Question: which of the 14 films that contain nitrogen reaches an ionisation energy of 5.54 eV, within 0.10 eV? It is answered by calculating one candidate at a time with LDA in CP2K 2026.2. The crystal structures were relaxed beforehand with another method, PBEsol. The band gap of each candidate is known from earlier calculations:

| candidate | crystal structure | film | band gap (eV) |
|---|---|---|---|
| Al3InN4(010) | Cm | 4.8 Å | 1.1 |
| YAlN2(11-20) | R-3m | 4.8 Å | 0.3 |
| NaSnN(11-20) | P6_3mc | 10.0 Å | 0.7 |
| Al2PN(11-20) | P3m1 | 6.9 Å | 1.5 |
| Sc2Al2InN5(100) | C2/m | 17.6 Å | 0.4 |
| GaBSbN(11-20) | R3m | 3.5 Å | 1.5 |
| GaInAsN(11-20) | P3m1 | 3.8 Å | 1.7 |
| YScAlN3(11-20) | P3m1 | 8.0 Å | 0.6 |
| Ti2N2O(010) | Cmc2_1 | 12.0 Å | 2.0 |
| Si4PN3O2(110) | – | 9 Å, P at the surface | 1.8 |
| ScGaN2(11-20) | R-3m | 7.8 Å | 0.8 |
| Si3N4(0001) | P6_3/m | 7.3 Å | 1.9 |
| AlGa4P2N3(11-20) | R3m | 5.1 Å | 0.8 |
| MgSiN2(010) | Pna2_1 | 6.5 Å | 2.7 |

To choose the next candidate, use the trend seen earlier for films that contain nitrogen: those with a larger band gap mostly have a higher ionisation energy. For Si4PN3O2(110), the first candidate, the calculation gives 5.90 eV. Too high. Next is Al2PN(11-20), chosen for its smaller band gap of 1.5 eV, and it gives 5.42 eV. Drawing a straight line through the last two results gives a band gap of about 1.6 eV for the target. Next, then, is GaInAsN(11-20) (1.7 eV), with 5.50 eV. Since this result meets the target within the tolerance, this crystal is the answer.